# Finding the pressure at which Ca2SiO4 (I4/mmm) reaches a set mean nearest-neighbour distance

Question: at which pressure does the mean nearest-neighbour distance of Ca2SiO4 (I4/mmm) reach 1.965 Å, within 0.002 Å? I answer it with rigid-ion Morse calculations in LAMMPS. My calculations are restricted to 0, 4, 8 and 16 GPa, so the answer has to come from those runs.

Starting point: 8 GPa, giving 1.953 Å. The last result is too low, and pressure usually brings the atoms closer together. I therefore chose 0 GPa as the next setting. Result: 1.979 Å. Drawing a straight line through the last two results, I expect the target near 4.3 GPa. I run the closest setting, 4 GPa, and get 1.965 Å. The run at 4 GPa gives 1.965 Å, which meets the target. I stop here after three runs.